Our goal is a crystal with a mean nearest-neighbour distance of 2.36 Å, allowing 0.01 Å either way. There are 11 crystals of space group P-43m to choose from, and each calculation, done with PET-MAD-S 1.6+D3(BJ) in UPET, covers one of them.

To guide the choice, we use the mean atomic mass, which is known for all candidates:

| candidate | mean atomic mass (u) |
|---|---|
| Al4Sb3P | 63 |
| ZnCd3Te4 | 114 |
| Al3GaP4 | 34 |
| Cd4SeS3 | 78 |
| Ga3InAs4 | 78 |
| Li3NbS4 | 30 |
| NbAg3S4 | 68 |
| ZnHg3Te4 | 147 |
| MgZn3O4 | 36 |
| Al4SbP3 | 40 |
| Ga3InP4 | 56 |

For crystals of space group P-43m, earlier results show the mean atomic mass and the mean nearest-neighbour distance mostly rising together, so a higher mean atomic mass suggests a larger mean nearest-neighbour distance. That guides our choice. We start with ZnCd3Te4, which gives 2.71 Å. Too high a result points to a lower mean atomic mass, and Ga3InP4, at 56 u, is calculated next, yielding 2.38 Å. That's above the target. Next is Al4SbP3, whose mean atomic mass is lower at 40 u, and it gives 2.42 Å. This time the rule of thumb failed: Al4SbP3 took us further from the target. The mean atomic mass alone does not decide the outcome. Since the result exceeds the target, the next candidate has a lower mean atomic mass. This is Li3NbS4 (30 u), which gives 2.36 Å. The result is close enough, so the search can stop here with this crystal.